We searched for the pressure that brings the lattice parameter c of LiNbO3 (R-3c) to 13.86 Å within 0.01 Å, using PET-OMat-S in UPET 0.3.1. No setting other than 0, 2.5, 5 and 10 GPa can be run.

A first calculation at 0 GPa yields 13.93 Å.
With the value too high and given that pressure usually shortens the lattice parameters, the search continues at 2.5 GPa: 13.86 Å.
This lies close enough to the target of 13.86 Å, and the search is complete after two runs.